For MgGa2GeN4 (I-4), we look for the biaxial strain in the (110) plane that brings the band gap to 3.909 eV, allowing a tolerance of 0.030 eV. Each run is a PBE0@PBE calculation in GPAW. We take the crystal structures as relaxed earlier with PBEsol. The settings open to us are limited to -1.5, 0, +1.5 and +3 %, so only these can be considered.

We start with +3 % and obtain 3.293 eV.

Since the first run sat at an extreme setting and gave too low a value, only one direction is left to search. The next run used 0 %. It gave 3.910 eV. That lies close enough to the target of 3.909 eV, and the search is complete after two runs.